Which of 11 crystals of space group R3m has a minimum direct gap of 1.68 eV, within 0.06 eV? We calculate the minimum direct gap one candidate at a time with r2SCAN+rVV10 in VASP 6.6.1. The table lists the volume per atom for every candidate, taken from previous calculations.

```
candidate	volume per atom (Å³)
Si3Ge4Sn	22.97
Si3Ge	20.64
BiSbS3	25.24
WSe2	20.72
CaZnO2	14.52
W4TeS7	19.39
WSeS	19.27
BiSbSe3	28.11
Ga2SeS	23.10
ScGeSbS4	22.45
BiAsTe2S	28.62
```

The choice of the next candidate follows a trend seen in earlier results for crystals of space group R3m: a larger volume per atom mostly accompanies a smaller minimum direct gap.

Starting with BiSbSe3, we obtain a minimum direct gap of 0.36 eV.

To raise the result, the search moves to a smaller volume per atom with Si3Ge (20.64 Å³), which gives 1.45 eV.

Linear estimation gives a volume per atom of about 19.06 Å³ for the target. Among the candidates left, WSeS lies nearest at 19.27 Å³, and its result is 1.85 eV.

The last two results, joined by a straight line, point to a volume per atom of roughly 19.85 Å³. W4TeS7, with 19.39 Å³, is nearest among those left and returns 1.72 eV.

After four runs, this crystal is identified as the one sought.